For BaSrTi2O6 (P4/mmm), the volume per atom should reach 12.261 Å³, give or take 0.020 Å³. The setting varied is the strain along [100] under uniaxial stress, and each run uses r2SCAN in the unnamed plane-wave code. Runs are available only at the following settings: -2.4, -1.2, 0, +1.2 and +2.4 %.

The search starts at 0 %, which gives 12.336 Å³.

So far the result is too high. It is known that stretching a crystal usually gives it more volume, which points the search toward -2.4 %. That run gives 12.179 Å³.

A linear estimate based on the last two runs suggests -1.1 %. Since -1.2 % is the nearest setting available, that is where the next run goes. It gives 12.256 Å³.

The result lies within the tolerance, and the search is finished.